### Searching crystals that contain gallium for a target band gap

We ask which of 15 crystals that contain gallium has a band gap of 2.5 eV, within 0.2 eV. We compute the band gap for one candidate at a time with HSE06+D3(BJ)-ATM in the unnamed code. The geometries come from an earlier relaxation with PBEsol.

The following table gives the known mean atomic mass for all candidates.

| candidate | mean atomic mass (u) |
|---|---|
| Ga2In2Bi2SbAs (R3m) | 123.0 |
| Ga2O3 (Pbcn) | 37.5 |
| GaInBiSb (R3m) | 128.8 |
| Sc4GaInN6 (Pm) | 37.4 |
| Ga5SbAs2P2 (Imm2) | 68.2 |
| Ga3AlAs4 (R3m) | 67.0 |
| Ga2InSb3 (I-4m2) | 103.3 |
| Ga4In4Bi4SbAs3 (R3m) | 120.0 |
| AlGa5N6 (P3m1) | 38.3 |
| ScAlGa2O6 (P1) | 30.7 |
| Ga3InAs4 (P-43m) | 78.0 |
| YAl2Ga3N6 (P3m1) | 36.3 |
| TaGaN2 (P3m1) | 69.7 |
| Ga2InAs3 (I-4m2) | 79.8 |
| MgScGaSnN4 (Pm) | 39.2 |

Previous results on crystals that contain gallium indicate that the band gap is mostly smaller where the mean atomic mass is higher. The search relies on this trend. TaGaN2 is calculated first. The result is 0.0 eV. The value lies below the target, so we move to a lower mean atomic mass. ScAlGa2O6 has 30.7 u and gives 4.9 eV. A linear estimate from the last two results suggests a mean atomic mass near 49.8 u. The closest remaining candidate is MgScGaSnN4, with 39.2 u. Its result is 2.4 eV. With this result inside the tolerance, the search identifies this crystal and stops.